Which of 13 crystals that contain gold gives a maximum zone-centre phonon frequency without LO shift of 360.7 cm⁻¹? We accept results within 10.0 cm⁻¹. Calculations use MACE-MPA-0 in MACE, one candidate at a time. Earlier calculations cover the mean nearest-neighbour distance of each candidate. The values are collected in this table.

| candidate | structure | mean nearest-neighbour distance (Å) |
|---|---|---|
| HfAu4S4 | I-42m | 2.510 |
| KNa2AuO2 | Imm2 | 2.255 |
| CoAuSi2 | Pmn2_1 | 2.354 |
| Ca6AuSiN2 | Fm-3m | 2.615 |
| In3Au3Sb2 | Pmm2 | 2.788 |
| MgAu4Sn | F-43m | 2.955 |
| CuAu2 | I4/mmm | 2.714 |
| Cu2Ag2Au3Sn2 | P3m1 | 2.770 |
| Mg2AuAs | Heusler | 2.912 |
| CdAgAuSiS4 | I-4 | 2.311 |
| NdNiAuSi3 | P-6m2 | 2.579 |
| Au3Pd | I4/mmm | 2.899 |
| MgAuP | Pnma | 2.532 |

The choice is guided by earlier results for crystals that contain gold. They show that a larger mean nearest-neighbour distance mostly comes with a lower maximum zone-centre phonon frequency without LO shift.

We start with In3Au3Sb2. The result is 154.8 cm⁻¹. Since the value is too low, we look for a smaller mean nearest-neighbour distance. HfAu4S4 has 2.510 Å. It gives 297.8 cm⁻¹. A straight line through the last two points hits the target near a mean nearest-neighbour distance of 2.388 Å. The best remaining match is CoAuSi2, at 2.354 Å. Its result is 355.5 cm⁻¹. This crystal meets the target of 360.7 cm⁻¹ within the tolerance. We stop here, after three runs.